Locating a prescribed elastic constant C11 among crystals that contain gold

A search was undertaken among 10 crystals that contain gold for an elastic constant C11 of 168 GPa, within 4 GPa. Candidates are treated individually, with PET-OMat-S in UPET. Earlier calculations give the following values of the mean nearest-neighbour distance for the candidates.

| candidate | mean nearest-neighbour distance (Å) |
|---|---|
| LaYAu2Bi4 (P4mm) | 3.161 |
| V2CuAuS4 (P-6m2) | 2.283 |
| AuRhPb4 (I422) | 3.000 |
| Au7Pd (Fm-3m) | 2.918 |
| AgAu3Pd (P3m1) | 2.718 |
| MgAu2C2 (P-3m1) | 2.282 |
| Ni4CuAuSn2 (R-3m) | 2.568 |
| ZrHfAl2Au2 (P-62m) | 2.698 |
| HfGaAu (half-Heusler) | 2.713 |
| Li4CuAuSb2 (R3m) | 2.758 |

Within crystals that contain gold, earlier results suggest that the elastic constant C11 is mostly lower where the mean nearest-neighbour distance is larger. The candidates are chosen with this in mind. The search started from Ni4CuAuSn2, for which the calculated elastic constant C11 is 228 GPa. As the value is too high, the search moved to a larger mean nearest-neighbour distance, taking Au7Pd (2.918 Å). The outcome was 151 GPa. A straight line through the last two results places the target at a mean nearest-neighbour distance of about 2.841 Å. Of the remaining candidates, Li4CuAuSb2 comes nearest, at 2.758 Å, and it gave 98 GPa. For Li4CuAuSb2, the rule of thumb did not hold: the result moved away from the target. Evidently more than the mean nearest-neighbour distance is involved, and the search proceeds. Because the result is too low, a candidate with a smaller mean nearest-neighbour distance followed, namely ZrHfAl2Au2 with 2.698 Å. The calculated value is 189 GPa. A linear estimate from the last two results suggests a mean nearest-neighbour distance of roughly 2.712 Å. The closest remaining candidate is HfGaAu, with 2.713 Å, whose calculation yielded 170 GPa. This identifies the crystal sought, and no further candidates need to be examined.